The task is to find the biaxial strain in the (100) plane at which Ta2ReMoS8 (Cm) has a density of 6.900 g/cm³, within 0.020 g/cm³. The calculations are carried out with r2SCAN+D3(BJ) in VASP 6.6.1. The set of available settings is limited to -1.2, 0, +1.2 and +2.4 %.

A first run at +1.2 % yields 6.651 g/cm³. The value so far is too low. Since stretching a crystal usually lowers its density, the next setting should be -1.2 %, which gives 6.902 g/cm³. This result is close enough to the target, so no further runs are needed. An interpolation between the runs suggests that the value would be exactly 6.900 g/cm³ at roughly -1.18 %.